Which of these 12 crystals of space group C2 has a formation energy of -1.292 eV/atom, within 0.070 eV/atom? I answered this with r2SCAN calculations in the unnamed code, one candidate after another. Below are the candidates with their known mean atomic mass.

```
candidate,mean atomic mass (u)
HfTi4RuC2N4,46
YSc4AlN6,32
SiGe2SnO8,35
Ge3SnO8,39
Mg2Cd2HgSe5,87
Nb6SiC2O3,55
GaPSe2S2,54
NiPd5C2,77
GeC3O8,20
ZrHf2Ti4SnO16,42
Ge3SnSe8,81
Ge3SnS8,49
```

The choice is guided by earlier results for crystals of space group C2, where a higher mean atomic mass has mostly come with a higher formation energy.

1. The first candidate is Ge3SnO8, and its formation energy comes out as -1.671 eV/atom.
2. That is too low, so I take a crystal with a higher mean atomic mass: HfTi4RuC2N4, with 46 u. It gives -1.285 eV/atom.

So this is the one, found after two runs.